For Si (I4_1/amd), the aim is to find the biaxial strain in the (001) plane at which the maximum zone-centre phonon frequency without LO shift comes to 348.4 cm⁻¹, within 4.0 cm⁻¹, using PBEsol calculations in VASP. Within this work, runs are possible at -1, 0, +1 and +2 % and at no other settings.

The first run, at +1 %, gives 323.0 cm⁻¹. The value is too low. Which way to move is not yet known from one run, so −1 % is tried next and gives 360.6 cm⁻¹.

From a straight line through the last two points, about −0.4 % should reach the target. Running at the nearest setting, 0 %, gives 341.1 cm⁻¹. Between the neighbouring settings −1 % and 0 %, the results bracket the target of 348.4 cm⁻¹ without either falling inside the tolerance. The search therefore finds no suitable setting. Closest is 0 %, which gives 341.1 cm⁻¹, and a straight line between the two results meets the target at about −0.4 %.

Gathered here, in order of execution, are all the runs discussed in the preceding paragraphs.

| strain (%) | max. phonon at Γ, no LO shift (cm⁻¹) |
|---|---|
| 1 | 323.0 |
| −1 | 360.6 |
| 0 | 341.1 |